## Looking for the right substitution energy among germanium-doped crystals

Which of these 13 germanium-doped crystals has a substitution energy of 1.39 eV, within 0.08 eV? We find out by calculating substitution energy for one candidate after another with MACE-MPA-0 in MACE.

From earlier calculations we already know the distance to the site's neighbours for every candidate. The table lists them.

```
candidate,crystal structure,defect,mean distance to neighbours (Å)
Al4GaAs4P,R3m,"Ge-doped, cell of 40 atoms",2.46
SiSnC2,P3m1,"Ge-doped, cell of 36 atoms",2.05
Al5GaN6,P3m1,"Ge-doped, cell of 48 atoms",1.91
In2CuAgTe4,I-4,"Ge-doped, cell of 32 atoms",2.81
Ga2TeS2,I4_1md,"Ge-doped, cell of 30 atoms",2.40
GaN,zinc blende,"Ge-doped, cell of 32 atoms",1.90
InCuF4,C2/m,"Ge-doped, cell of 30 atoms",2.31
Al6SbAs5,P3m1,"Ge-doped, cell of 48 atoms",2.48
TiSb2,I4/mcm,"Ge-doped, cell of 24 atoms",2.87
AuSn,NiAs type,"Ge-doped, cell of 32 atoms",2.92
AlIn3BiSb3,R3m,"Ge-doped, cell of 32 atoms",2.82
MgAl2S4,Pnma,"Ge-doped, cell of 28 atoms",2.27
SmMn2Si2,I4/mmm,"Ge-doped, cell of 25 atoms",2.48
```

Earlier results for germanium-doped crystals show that those with a larger distance to the site's neighbours mostly have a lower substitution energy. We can use that to guide the choice.

1. First up is Ge-doped In2CuAgTe4: 1.04 eV.
2. Since the result is below the target, we pick Ge-doped Al6SbAs5 with its smaller distance to the site's neighbours of 2.48 Å. That gives 1.43 eV.

This one meets the target of 1.39 eV within the tolerance, which makes it the crystal we were after.